The biaxial strain in the (110) plane giving TiSnPb2O6 (I4/m) a mean nearest-neighbour distance of 2.0877 Å (within 0.0003 Å) is sought. Each run uses LDA in VASP. Runs are available only at -0.5, 0, +0.5 and +1 %.

At 0 %: 2.0862 Å. +0.5 % was chosen next because stretching a crystal usually moves its atoms apart and the value so far is too low. It gives 2.0871 Å.

Estimate by straight line: +0.83 %. Next run at +1 %: 2.0879 Å. This is within the tolerance around the target of 2.0877 Å, so the search ends here after three runs.